Using PBE in VASP, we calculate the density of 17 crystals of two elements, one at a time, until we find one at 11.4 g/cm³ within 0.5 g/cm³. We already know the mean atomic mass of all candidates, as the following table shows.

```
candidate           mean atomic mass (u)
SrIr3 (Cu3Au type)                 166.1
InCd2 (rutile)                     113.2
VS (NiAs type)                      41.5
Ta3S (Cu3Au type)                  143.7
Cd3S2 (R-3m)                        80.3
MoSb (zinc blende)                 108.9
Ni3O (Im-3m)                        48.0
RbAl3 (I4/mmm)                      41.6
SbSe2 (P4/mmm)                      93.2
KF (Cm)                             29.0
Hf3Be (I4/mmm)                     136.1
Al2C (P6/mmm)                       22.0
InAs (P4/mmm)                       94.9
Sc3I2 (P-3m1)                       77.7
HgPt2 (R-3m)                       196.9
Ru2Mo (P-62m)                       99.4
AlSi5 (P6/mmm)                      27.9
```

Earlier results for crystals of two elements show that those with a higher mean atomic mass mostly have a higher density as well. We use this to guide the choice among the candidates. Our first calculation is for InCd2, with a result of 5.8 g/cm³. That is too low, so next we take a crystal with a higher mean atomic mass: SrIr3, whose mean atomic mass is 166.1 u. It gives 15.6 g/cm³. Drawing a straight line through the last two results, we expect the target near a mean atomic mass of 143.4 u. The closest remaining candidate is Ta3S, at 143.7 u, which gives 14.0 g/cm³. The value lies above the target, so we turn to Hf3Be, whose mean atomic mass of 136.1 u is lower. It comes out at 11.9 g/cm³. That makes this crystal the one we wanted, and the search is done.